Which uniaxial strain along y gives Sn (I4_1/amd) a shortest interatomic distance of 3.106 Å, within 0.005 Å? Calculations with r2SCAN in the unnamed code will tell us. Here the choice is fixed in advance: a run is possible at -2.88, -0.83, 0 and +4.18 % and at no other setting.

We start at -0.83 % and get 3.038 Å. Here is the reasoning. The value is too low, and stretching a crystal usually moves its atoms apart. Following that, we pick +4.18 % and get 3.104 Å. Here the result is inside the tolerance, and the search is done after two runs.